### Screening crystals that contain aluminium for a target band gap

Which of 9 crystals that contain aluminium has a band gap of 1.78 eV, within 0.20 eV? We calculated the band gap with PBE0@PBE in GPAW 26.7.0, one candidate at a time. Structural relaxation had been carried out beforehand using PBEsol. The known values of the mean atomic mass for the candidates are given in the following table.

| candidate | structure | mean atomic mass (u) |
|---|---|---|
| LaAlO3 | I4/mcm | 42.8 |
| Al2BN3 | P-3m1 | 17.8 |
| Sr2TaAlO6 | P4/mmm | 47.9 |
| AlGaIn2As4 | Pm | 78.3 |
| Al4GeO8 | C2/m | 23.7 |
| MgAl4SnN6 | Cm | 27.9 |
| Cs2NaAlCl6 | Fm-3m | 52.8 |
| AlIn3N4 | P3m1 | 53.4 |
| GaAl3N4 | Pmn2_1 | 25.8 |

The choice of candidates was guided by earlier results for crystals that contain aluminium, in which a higher mean atomic mass mostly goes with a smaller band gap. The calculation for Al2BN3, taken first, gives 4.91 eV. Since the result is too high, AlIn3N4, whose mean atomic mass is higher at 53.4 u, was calculated next, giving 1.81 eV. The result lies within the tolerance, and this crystal is therefore the one sought.